Picking a crystal by its density from among crystals that contain tellurium

Among 12 crystals that contain tellurium, I looked for a density of 5.844 g/cm³ to within 0.100 g/cm³, calculating one candidate at a time with optB88-vdW in CP2K. For every candidate, the mean atomic mass is already known:

| candidate | mean atomic mass (u) |
|---|---|
| TaMoTe2Se2 (P-6m2) | 115 |
| TiNbTe2Se2 (Pm) | 92 |
| HgSnTeSe (R3m) | 131 |
| NbWTe2Se2 (P3m1) | 115 |
| SnTe (rock salt) | 123 |
| SnSb2Te2Se2 (Cm) | 111 |
| Ge4Te2SeS (P2/m) | 82 |
| Ti2Te3S (P3m1) | 85 |
| Y4Te3 (R-3m) | 105 |
| PdTe (NiAs type) | 117 |
| LaTe (rock salt) | 133 |
| HfPt2TeSe5 (Cm) | 121 |

For crystals that contain tellurium, earlier results show a clear tendency: a higher mean atomic mass mostly comes with a higher density. I let this guide the choice.

I began with SnTe and got 5.957 g/cm³. The result is above the target, so I picked HfPt2TeSe5, whose mean atomic mass is lower at 121 u. It gives 8.106 g/cm³. With HfPt2TeSe5, the value went the wrong way despite the rule of thumb. Clearly the mean atomic mass is not the whole story, and the search continues. Since the value is too high, I chose Ti2Te3S, with a mean atomic mass of 85 u, which is lower. The result is 5.325 g/cm³. The linear estimate from the last two results is a mean atomic mass of about 92 u. TiNbTe2Se2, with 92 u, is nearest among those left and gives 5.887 g/cm³. So this is the crystal the search was meant to find.